A crystal with the wanted minimum direct gap, picked from crystals that contain nitrogen

This search goes through 10 crystals that contain nitrogen looking for a minimum direct gap of 6.332 eV (tolerance 0.100 eV). Each candidate is calculated on its own, using LAK in VASP. Before these calculations, all structures had been relaxed with r2SCAN.

The candidates with their known mean atomic mass:

| candidate | mean atomic mass (u) |
|---|---|
| Sc4InN5 (R-3m) | 36.47 |
| YScIn2N4 (Pm) | 52.44 |
| Al4As2PN (I-4) | 37.84 |
| Al2PN (R3m) | 24.74 |
| HfSi3Ge2N8 (Cc) | 37.15 |
| Ga4SbP2N (P-4m2) | 59.58 |
| Ge2SnN4 (P2_1/m) | 45.71 |
| Zn4Si3GeN8 (P1) | 33.15 |
| ScAlN2 (Cm) | 24.99 |
| AlN (NiAs type) | 20.49 |

In earlier results for crystals that contain nitrogen, those with a higher mean atomic mass mostly showed a smaller minimum direct gap. So we lean on the mean atomic mass when choosing.

Ga4SbP2N goes first and gives 0.242 eV.

That falls short. Trying a lower mean atomic mass with AlN (20.49 u) gives 6.322 eV.

That settles it: this is the crystal we were looking for.